Target: a formation energy of -1.098 eV/atom, within 0.090 eV/atom, among 9 crystals that contain tin. Candidates are computed one by one using MACE-MPA-0 in MACE 0.3.16.

Earlier calculations give the mean nearest-neighbour distance of each candidate:

| candidate | mean nearest-neighbour distance (Å) |
|---|---|
| Mg2HfSnO6 (P4/mmm) | 2.171 |
| SiSn7 (Cm) | 2.728 |
| Cs4HfSnI12 (R-3m) | 3.200 |
| Zr2HfSnS8 (I-4) | 2.504 |
| LuCuSn (P6_3mc) | 2.749 |
| SrSn3 (Cu3Au type) | 3.448 |
| Al2SnO5 (Cmcm) | 1.897 |
| Mg2ZrSnO6 (I4/m) | 2.101 |
| Sr3ZrSn2O9 (Pmm2) | 2.210 |

The choice is guided by earlier results for crystals that contain tin: where the mean nearest-neighbour distance is larger, the formation energy is mostly higher. For LuCuSn, the first candidate, the result is -0.571 eV/atom. Too high. Next is Zr2HfSnS8, with the smaller mean nearest-neighbour distance of 2.504 Å, giving -1.083 eV/atom. That matches -1.098 eV/atom within tolerance, and this crystal is the one looked for, found after two runs.